Screening crystals of four elements for a target Debye temperature

Among 11 crystals of four elements, one with a Debye temperature of 228.9 K (tolerance 20.0 K) is sought. Candidates are calculated one after the other with PET-MAD-S 1.6 in UPET. The table below gives the mean nearest-neighbour distance of the candidates, as obtained in earlier calculations.

| candidate | mean nearest-neighbour distance (Å) |
|---|---|
| Zn2Cd3HgTe6 (P3m1) | 2.744 |
| Cd10TeSe8S (Cm) | 2.641 |
| Hf2NbC2N (I4mm) | 2.250 |
| AlIn2SbP2 (I-4m2) | 2.533 |
| Al4Sb2AsP (P-42m) | 2.495 |
| AlGa2SbAs2 (P3m1) | 2.486 |
| Th2BrN2Cl (P2_1/m) | 2.640 |
| CuGeAsS (R3m) | 2.287 |
| NaBiTeSe (R3m) | 3.040 |
| YSc2Al3N6 (P2/m) | 2.053 |
| Ca2InAgSe4 (I-42m) | 2.676 |

Earlier results for crystals of four elements show that those with a larger mean nearest-neighbour distance mostly have a lower Debye temperature. This guides the choice of the next candidate.

For Zn2Cd3HgTe6, the first crystal calculated, the result is 156.2 K. To bring the value up, we go to a smaller mean nearest-neighbour distance. The candidate Cd10TeSe8S, at 2.641 Å, gives 180.8 K. A straight line through the last two results places the target at a mean nearest-neighbour distance of about 2.440 Å. The closest remaining candidate is AlGa2SbAs2 (2.486 Å), which gives 307.7 K. From a linear estimate through the last two results, the target lies near a mean nearest-neighbour distance of 2.582 Å. The closest remaining candidate is AlIn2SbP2, at 2.533 Å, which gives 278.6 K. Since the value is too high, the next candidate is Th2BrN2Cl, with a larger mean nearest-neighbour distance of 2.640 Å. Its result is 270.5 K. Taken together, the results and the search rule indicate that the wanted crystal should have a mean nearest-neighbour distance in the range from 2.640 Å to 2.641 Å. None of the untried candidates has a mean nearest-neighbour distance in this range, so the search stops here. Of all crystals computed, Th2BrN2Cl came closest, with 270.5 K.